## Finding the volume per atom at which NaF (CsCl type) reaches a set band gap

The task is to find the volume per atom at which NaF (CsCl type) has a band gap of 5.83 eV, to within 0.04 eV. I use PBEsol in the unnamed plane-wave code for the runs. In this workflow I am limited to the settings 10.9, 11.173, 11.401 and 12.541 Å³.

At 12.541 Å³, the first calculation yields 5.19 eV. Because the first run, at the end of the range, gave a value that was too low, I could only move in one direction. I chose 11.401 Å³ and obtained 5.72 eV.

From the last two runs, a linear estimate gives roughly 11.16 Å³. I use 11.173 Å³, as close as the settings allow, and get 5.84 eV. That is within the tolerance, so the search stops here.